The aim of this search is to find which of 13 crystals that contain zinc has a Young's modulus of 41.80 GPa, within 4.00 GPa. The Young's modulus is calculated with PET-OMat-S in UPET 0.3.1 for one candidate at a time.

Earlier calculations give the mean nearest-neighbour distance for each candidate, as shown in the following table.

\begin{tabular}{lrr}
\hline
candidate & structure & mean nearest-neighbour distance (Å) \\
\hline
Zn5HgTeSe5 & P3m1 & 2.517 \\
MgZn4Te4Se & Imm2 & 2.647 \\
ZnBeTeS & Cm & 2.278 \\
Zn7Te5Se2 & R3m & 2.593 \\
BaZn2Ni & R3m & 2.677 \\
Zn4TeSe2S & Ama2 & 2.458 \\
MgZnCd2O4 & Amm2 & 2.063 \\
Zn2AlCuSe4 & I-42m & 2.443 \\
MnZnAlCu & P4mm & 2.595 \\
Zn5Te2S3 & I-4m2 & 2.469 \\
ZnCdHgSe3 & P3m1 & 2.593 \\
ZnGa6SiN8 & P-42m & 1.888 \\
ZnCuTeS & R3m & 2.375 \\
\hline
\end{tabular}

Earlier results suggest a useful rule for crystals that contain zinc: where the mean nearest-neighbour distance is larger, the Young's modulus is mostly lower. The search followed this rule in choosing candidates.

The search begins with Zn4TeSe2S, for which the calculation gives 68.33 GPa. As this is above the target, the next candidate is Zn7Te5Se2, whose mean nearest-neighbour distance of 2.593 Å is larger. Its calculation yields 55.48 GPa. Since the result lies above the target, the next candidate should have a larger mean nearest-neighbour distance. This is MgZn4Te4Se, with 2.647 Å, and its calculation gives 51.00 GPa. The value exceeds the target, and the search therefore moves to a larger mean nearest-neighbour distance. For BaZn2Ni, with a mean nearest-neighbour distance of 2.677 Å, the result is 42.45 GPa. This crystal is therefore the one that was sought, found after four runs.